Finding a target transverse speed of sound among crystals that contain beryllium

The question was which of 9 crystals that contain beryllium had a transverse speed of sound of 4.26 km/s, within 0.07 km/s. It was answered by PBE calculations in VASP 6.6.1, one candidate after another. The mean nearest-neighbour distance of each candidate was known from earlier calculations and is listed below.

```
candidate           mean nearest-neighbour distance (Å)
Zn2Be2TeSe3 (Pmm2)                                 2.35
Be2HgTe2Se (I-4m2)                                 2.47
BaBe3O4 (P-62c)                                    1.74
Zn6BeCdS8 (P-42m)                                  2.30
Be5Au (F-43m)                                      2.28
Zn2BeHgS4 (P3m1)                                   2.29
BeCo (CsCl type)                                   2.24
Zn3BeS4 (P-43m)                                    2.22
ZnBeCdS3 (P3m1)                                    2.26
```

The choice of the next candidate was guided by earlier results for crystals that contain beryllium: in these, a larger mean nearest-neighbour distance was mostly found together with a lower transverse speed of sound.

Zn2BeHgS4 was taken as the first candidate. Its transverse speed of sound was 2.46 km/s.

Being too low, this pointed to a crystal with a smaller mean nearest-neighbour distance. The choice was Zn3BeS4, with 2.22 Å, and it gave 3.25 km/s.

Since the value was too low, BaBe3O4 was calculated next, as its mean nearest-neighbour distance of 1.74 Å was smaller. The result was 4.22 km/s.

The search ended here, since this crystal was the one being looked for.